**Setting the density of states near the Fermi level of CoSi2 (fluorite) by share of Si replaced by Ge**

Target: a density of states near the Fermi level of 0.36 states/eV per atom for CoSi2 (fluorite), within 0.01 states/eV per atom. Setting: share of Si replaced by Ge. Method: PBEsol in FLEUR. Before these calculations, the crystal structures were relaxed with r2SCAN. Runs can be done only at 0, 25, 50, 75 and 100 %, and at no other settings.

First up is 50 %, giving 0.42 states/eV per atom. The value is too high so far. One run is not enough to tell which direction helps, so we try 100 % next, which gives 0.49 states/eV per atom. The last two runs, joined by a straight line, suggest about 7 %. At 0 %, the nearest setting on offer, the result is 0.32 states/eV per atom. Using a straight line through the two latest runs, the estimate is about 24 %. The nearest setting available is 25 %. Result: 0.35 states/eV per atom. That is within tolerance of the target, so the search stops here after four runs.